Which pressure gives Ga2AgAu (Heusler) a Fermi velocity of 11.379 ×10⁵ m/s, within 0.040 ×10⁵ m/s? Runs with PBE in VASP 6.6.1 settle this. We may carry out runs at 0, 3, 6 and 12 GPa and at no intermediate or additional settings.

At 0 GPa the result is 11.677 ×10⁵ m/s. The first run, at the outermost setting, gave a value that is too high. With that, the search can only move in one direction. Next comes 6 GPa, with a result of 11.261 ×10⁵ m/s. Linearly, the target would lie at about 4.3 GPa. The closest setting available is 3 GPa. It gives 11.464 ×10⁵ m/s. The target of 11.379 ×10⁵ m/s falls between the results for 3 GPa and 6 GPa, which are adjacent settings, yet neither result is within the tolerance. We therefore report the closest, 3 GPa, at 11.464 ×10⁵ m/s. Linear interpolation between the two places the target at roughly 4.3 GPa.